### A search among crystals that contain indium for a given volume per atom

A search was undertaken among 12 crystals that contain indium for a volume per atom of 26.1 Å³, within 0.4 Å³. Candidates are treated individually, with PBEsol+D3 in GPAW.

The known values of mean atomic mass for the candidates are collected in the table below.

| candidate | mean atomic mass (u) |
|---|---|
| GaInS2 (P-6m2) | 62 |
| GaInTe2 (P-3m1) | 110 |
| InAs (rock salt) | 95 |
| InSe (P6_3/mmc) | 97 |
| GaIn2AsP2 (Imm2) | 73 |
| InBiS3 (R3c) | 84 |
| In2BiP (P-4m2) | 117 |
| ZnIn4CdS8 (F-43m) | 64 |
| Ga3InSe4 (P3m1) | 80 |
| AlIn3O6 (R3) | 47 |
| GaInSe2 (P-3m1) | 86 |
| InBiTeSe2 (R3m) | 122 |

Within crystals that contain indium, earlier results suggest that the volume per atom is mostly larger where the mean atomic mass is higher. The candidates are chosen with this in mind. The first candidate is GaInTe2, whose volume per atom comes out as 31.4 Å³. Because the result is too high, a candidate with a lower mean atomic mass followed, namely GaInSe2 with 86 u. The calculated value is 25.9 Å³. This crystal meets the requirement, and the search is accordingly closed.